The aim was to find the pressure that brings the band gap of KTi2BiO6 (Fm-3m) to 1.58 eV, within a tolerance of 0.01 eV, on the basis of PBE calculations carried out in Quantum ESPRESSO. Runs can be carried out only at 0, 2, 4, 6 and 8 GPa, with no intermediate settings.

At 0 GPa, the initial run returns 1.44 eV.
With the first run placed at one end of the range of settings and its result too low, all remaining candidates lie on a single side. Among them, 4 GPa comes next, and it gives 1.52 eV.
The last step went in the right direction but not far enough, so we continued further to 6 GPa, which gives 1.55 eV.
According to a linear estimate from the last two runs, the target is reached at about 8.0 GPa. At 8 GPa, the closest available setting, we find 1.58 eV.
This value is within the tolerance, so the search ends after four runs.

All runs described above are summarised below, listed in the sequence in which they were performed.

| pressure (GPa) | band gap (eV) |
|---|---|
| 0 | 1.44 |
| 4 | 1.52 |
| 6 | 1.55 |
| 8 | 1.58 |